At which pressure does the band gap of HfTi2O6 (C222) reach 3.698 eV, within 0.009 eV? Calculations with LDA in GPAW answer this. The structures used here come from an earlier relaxation with PBE. Runs can only be done at 0, 1, 2 and 4 GPa. Nothing in between is available.

At 0 GPa, the first calculation yields 3.631 eV. Run 1 was at an end of the available range. The value was too low. The search continues on the one remaining side. Setting 2 GPa gives 3.727 eV.

A straight line through the two latest runs crosses the target at about 1.4 GPa. The run at 1 GPa, nearest to this, gives 3.680 eV. No available setting meets the tolerance. The neighbours 1 GPa and 2 GPa bracket 3.698 eV, and of these 1 GPa comes closest at 3.680 eV. Linear interpolation puts the target near 1.4 GPa.